For Zn8SeS7 (P3m1), the strain along [0001] under uniaxial stress is sought at which the volume per atom equals 19.81 Å³ to within 0.02 Å³. The runs were made in UPET 0.3.1 with PET-OMAD-S. For this question, results can be obtained at 0, +1, +2 and +3 % only.

A first run was made at +3 %, giving 19.91 Å³. The value obtained so far is too high. Since stretching a crystal usually gives it more volume, the next run is made with +2 %, which gives 19.80 Å³. The result lies within the tolerance of the target, and no further runs are made. In total, two runs were required. From interpolation between the runs, exactly 19.81 Å³ is estimated to occur at about +2.09 %.